Candidates for a target bulk modulus among crystals of space group P-4m2 that contain platinum

Objective: identify which of 8 crystals of space group P-4m2 that contain platinum has a bulk modulus of 172.2 GPa, within 6.0 GPa. The bulk modulus is calculated with SevenNet-l3i5 in SevenNet 0.13.0, one candidate at a time. Mean nearest-neighbour distance for each candidate, from earlier calculations:

| candidate | mean nearest-neighbour distance (Å) |
|---|---|
| FeCoNi3Pt3 | 2.5615 |
| CoNi3PdPt3 | 2.5648 |
| Y2NiPtSb2 | 2.7882 |
| DyLuPt2Bi2 | 2.8996 |
| MnCoNi3Pt3 | 2.5823 |
| Nb6InPt | 2.6753 |
| MnFeNi3Pt3 | 2.5579 |
| Fe3Ni3Pt2 | 2.5793 |

Earlier results for crystals of space group P-4m2 that contain platinum show that a larger mean nearest-neighbour distance mostly goes with a lower bulk modulus. This guides the choice among crystals of space group P-4m2 that contain platinum.

The search starts with DyLuPt2Bi2, which gives 88.4 GPa.

The last value is too low. Moving to a smaller mean nearest-neighbour distance, the next candidate is Y2NiPtSb2, with 2.7882 Å. It gives 96.4 GPa.

Since the value falls short of the target, MnCoNi3Pt3 is chosen next for its smaller mean nearest-neighbour distance of 2.5823 Å. Result: 211.8 GPa.

Joining the last two results by a straight line gives a mean nearest-neighbour distance of roughly 2.6530 Å for the target. The closest candidate left is Nb6InPt, with 2.6753 Å. It gives 174.5 GPa.

This is the crystal sought, and the search ends.